## Reaching a chosen density in KBr (rock salt) by adjusting pressure

We want to find the pressure at which KBr (rock salt) attains a density of 3.08 g/cm³, to within 0.02 g/cm³. This is done with a series of calculations using r2SCAN in VASP. The settings available for the runs are limited to 0, 1, 2 and 3 GPa.

We begin at 0 GPa, where the calculation yields 2.74 g/cm³.

The result up to this point is too low. It is known that pressure raises the density, so the setting has to be shifted accordingly, and with 1 GPa the calculation gives 2.89 g/cm³.

A linear estimate from the last two runs places the target at roughly 2.3 GPa, so the next run is at the nearest available setting, 2 GPa. It gives 3.02 g/cm³.

The last step went the right way but not far enough, so the next run is at 3 GPa, further on. It gives 3.13 g/cm³.

Although the target of 3.08 g/cm³ lies between the results for 2 GPa and 3 GPa, which are neighbours among the available settings, neither result is within the tolerance, so no setting meets the requirement. The nearest is 3 GPa, giving 3.13 g/cm³. Interpolating linearly between the two suggests that the target would be reached at roughly 2.5 GPa.

To close this part, the table below summarizes every run in the sequence in which it was carried out.

```
pressure (GPa)  density (g/cm³)
0                          2.74
1                          2.89
2                          3.02
3                          3.13
```